**Screening crystals of space group P4mm that contain tungsten by elastic constant C12**

We search 13 crystals of space group P4mm that contain tungsten for an elastic constant C12 of 166 GPa, within 6 GPa, calculating one candidate at a time with PET-OMat-S in UPET 0.3.1.

From earlier calculations, each candidate has the following formation energy:

```
candidate  formation energy (eV/atom)
V2CrWN2                       -0.6653
Ti2TaWN2                      -0.5603
NbReW2                        -0.0837
CoNi2WSi8                     -0.2644
VCr2WN2                       -0.4696
AlRhRuW                       -0.4755
Nb2CrWN2                      -0.6831
Zr2TaWN2                      -0.4851
TiPtRuW                       -0.3153
Ta2CrWN2                      -0.7536
TiAgRuW                        0.0287
HfWMo2N2                      -0.6255
TiCuAgW                        0.2280
```

Earlier results for crystals of space group P4mm that contain tungsten show that those with a higher formation energy mostly have a lower elastic constant C12. We use this to guide the choice.

We begin the search with HfWMo2N2 and obtain 229 GPa. Since the value lies above the target, we move to a higher formation energy and take TiPtRuW, at -0.3153 eV/atom. It yields 213 GPa. The value is too high. Next comes NbReW2, whose formation energy of -0.0837 eV/atom is higher, and it gives 185 GPa. Joining the last two results with a straight line, we expect the target near a formation energy of 0.0735 eV/atom. The nearest candidate left is TiAgRuW, with 0.0287 eV/atom. It yields 121 GPa. After four runs, we stop the search. The rule and the results point to a formation energy between -0.0837 eV/atom and 0.0287 eV/atom, and no candidate we have not yet tried lies in that window. NbReW2 comes closest, with 185 GPa.